### Selecting among crystals that contain bismuth by band gap

Among 15 crystals that contain bismuth, one is sought whose band gap is 3.160 eV, within 0.200 eV. Each candidate is calculated in turn, using HSE06@PBE in GPAW 26.7.0. All structures had first been relaxed with PBE.

The following table gives the mean atomic mass of every candidate. This property is known in advance.

| candidate | structure | mean atomic mass (u) |
|---|---|---|
| BiSb2I2Br | P2_1 | 131 |
| RbBiO2 | C2/c | 82 |
| LaAl2BiO6 | P4/mmm | 50 |
| Sr6BiAsN2 | Fm-3m | 84 |
| TaBiP4O10 | Pc | 42 |
| KSn2BiO6 | Amm2 | 58 |
| BiSbTe3 | Pmc2_1 | 143 |
| TaPb2BiO6 | Amm2 | 90 |
| LaAl2BiO6 | R32 | 50 |
| BiF3 | Pnma | 66 |
| CsRbTl2Bi4O8 | C2 | 99 |
| Sr3BiP | P-6m2 | 101 |
| Na3Li3Bi2 | P3m1 | 63 |
| InBiTeS2 | Imm2 | 103 |
| BiSbS3 | Pmc2_1 | 85 |

Among crystals that contain bismuth, the mean atomic mass and the band gap mostly move in opposite directions. So a higher mean atomic mass points to a smaller band gap. This guides the next choice. First, BiF3 is calculated. The result is 5.973 eV. This lies above the target. A crystal with a higher mean atomic mass is tried next: BiSb2I2Br, at 131 u. The result is 0.400 eV. By a linear estimate, the target needs a mean atomic mass of about 99 u. Among the remaining crystals, CsRbTl2Bi4O8 is closest (99 u). It gives 3.196 eV. The value is close enough to 3.160 eV. This crystal is therefore the answer.